Finding a target density among crystals of three elements

Which of 12 crystals of three elements has a density of 9.0 g/cm³, within 0.2 g/cm³? To find out, the density is calculated for one candidate at a time with revPBE in GPAW. For each candidate, the mean atomic mass is known in advance, as shown in the following table.

```
candidate         structure  mean atomic mass (u)
ZrNiSn         half-Heusler                 89.54
ScGaAu               P6_3mc                103.88
CaSnO3     cubic perovskite                 41.36
HfSiC2                 P3m1                 57.65
NbGaC2                 P3m1                 46.66
HfTiSi4                Amm2                 56.45
LiZnP          half-Heusler                 34.43
NaTiAs               P4/nmm                 48.59
NbVC2                 P-6m2                 41.97
ScCuF4                 R-3m                 30.75
ScAlO3                  R3c                 23.99
Al3InN4                Cmmm                 31.47
```

Since earlier results for crystals of three elements show that a higher mean atomic mass mostly goes with a higher density, the mean atomic mass of each candidate serves as a guide in choosing which one to try.

Taking CaSnO3 first, we obtain 5.0 g/cm³.

Because the last value is too low, the next candidate should have a higher mean atomic mass. ZrNiSn, at 89.54 u, is chosen and yields 7.6 g/cm³.

Since the value lies below the target, we turn to a crystal with a higher mean atomic mass, namely ScGaAu with 103.88 u, and obtain 9.0 g/cm³.

ScGaAu meets the target with 9.0 g/cm³, after three runs in all.